At what biaxial strain in the (001) plane does the in-plane stress of CuAuSn8 (C222) come to -0.60 GPa, to within 0.06 GPa? I looked for it with SevenNet-l3i5, run in SevenNet. The settings available to me are -1, -0.5, +0.5 and +1 %, and nothing in between.

The first run, at +0.5 %, gives 0.29 GPa. The current value is too high. The relevant fact here is that more stretching needs more tensile stress. Following it, the next setting is -0.5 %. That run gives -0.30 GPa. A linear estimate through the last two runs points to about -1.01 %. -1 % is the nearest setting available, and it gives -0.61 GPa. This one is within the tolerance. The search is finished.